Task: find which of 12 films with (11-20) faces that contain tellurium has a work function of 4.53 eV, within 0.03 eV. Work function calculated one candidate at a time with PBEsol in the unnamed plane-wave code.

Known values of mean nearest-neighbour distance from previous calculations, per candidate:

<table>
<tr><th>candidate</th><th>crystal structure</th><th>film</th><th>mean nearest-neighbour distance (Å)</th></tr>
<tr><td>GaInTe2(11-20)</td><td>R-3m</td><td>6.3 Å</td><td>2.8013</td></tr>
<tr><td>Pd2Te3(11-20)</td><td>R-3</td><td>10.6 Å</td><td>2.6441</td></tr>
<tr><td>PbTe(11-20)</td><td>NiAs type</td><td>11.2 Å</td><td>3.1367</td></tr>
<tr><td>AuPd2Te6(11-20)</td><td>P-31m</td><td>14.2 Å</td><td>2.6608</td></tr>
<tr><td>Mn2TeSe(11-20)</td><td>R3m</td><td>8.5 Å</td><td>2.5198</td></tr>
<tr><td>PtTeSe(11-20)</td><td>P3m1</td><td>11.8 Å</td><td>2.5147</td></tr>
<tr><td>SnTeSe(11-20)</td><td>P3m1</td><td>6.2 Å</td><td>2.6900</td></tr>
<tr><td>Ge2Pb3Te5(11-20)</td><td>–</td><td>11 Å, Ge at the surface</td><td>3.0190</td></tr>
<tr><td>Cr2Te3(11-20)</td><td>R-3</td><td>10.2 Å</td><td>2.6317</td></tr>
<tr><td>RhTe2(11-20)</td><td>CdI2 type</td><td>9.8 Å</td><td>2.5614</td></tr>
<tr><td>Ag6TeO6(11-20)</td><td>R-3</td><td>5.1 Å</td><td>2.0436</td></tr>
<tr><td>NiTe(11-20)</td><td>NiAs type</td><td>6.0 Å</td><td>2.5038</td></tr>
</table>

Earlier results for films with (11-20) faces that contain tellurium show that a larger mean nearest-neighbour distance mostly goes with a smaller work function. This guides the choice of candidates here.

PtTeSe(11-20) first. Result 5.01 eV.

Above target, so larger mean nearest-neighbour distance next: Ge2Pb3Te5(11-20), mean nearest-neighbour distance 3.0190 Å, gives 4.60 eV.

A line through the last two points gives mean nearest-neighbour distance near 3.1051 Å. PbTe(11-20), at 3.1367 Å, is nearest. Result 4.33 eV.

Result of the search: none. The target was 4.53 eV, and the results together with the guiding rule narrowed the mean nearest-neighbour distance of the wanted crystal to the range 3.0190 Å to 3.1367 Å. The untried candidates all lie outside it. Of the three runs made, the one for Ge2Pb3Te5(11-20) came nearest, with 4.60 eV.